We want to find the strain along [1-100] under uniaxial stress that brings the minimum direct gap of WMoSe2S2 (P-3m1) to 1.29 eV, within 0.01 eV. The minimum direct gap is calculated with LDA, using GPAW. The crystal structures had been relaxed with r2SCAN+D3(BJ) before these calculations were run. Runs are possible at -1, -0.5, 0, +0.5 and +1 % and at no other setting.

The first run, at 0 %, gives 1.27 eV. The value is below the target. With only one run it is not yet clear which direction raises it, so the next run is at +1 %, which gives 1.22 eV. A linear estimate from the last two runs puts the target at about −0.40 %. We run the nearest available setting, −0.5 %, and get 1.29 eV. This is within the tolerance, so the search ends here after three runs.